The shear strain between [010] and [100] at which In2O3 (Pbcn) has a mean nearest-neighbour distance of 2.1636 Å (tolerance 0.0005 Å) is determined from a series of MACE-MPA-0 calculations with MACE 0.3.16. Calculations are available only at 0, +2.25, +4.5 and +6.75 %.

Run 1: 0 %, result 2.1689 Å.

Run 1 was placed at a boundary setting and returned a value above the target. All remaining candidates lie on one side of it. The next run, at +4.5 %, returned 2.1635 Å. This satisfies the tolerance for the target value 2.1636 Å, and the search ends after two runs.